We wish to determine the share of Sb replaced by As that brings the lattice parameter b of AlGaIn2Sb4 (Pmm2) to 8.896 Å, to within 0.030 Å. The calculations are made in MACE 0.3.16 with MACE-MPA-0. It should be kept in mind that runs are possible at 0, 25, 62.5, 87.5 and 100 % and at no other settings.

To begin with, we try 62.5 %, and the result is 8.595 Å.

The value is below the target, but one run alone does not show which way to move. A second run at 0 % yields 9.037 Å.

If we draw a straight line through the last two runs, it meets the target at roughly 20 %. We therefore take the nearest available setting, 25 %, and obtain 8.889 Å.

With this result the target is met within the tolerance. In total the search required three runs.

Each run mentioned in this section appears in the table below, in chronological order.

```
share replaced (%)  b (Å)
62.5                8.595
0                   9.037
25                  8.889
```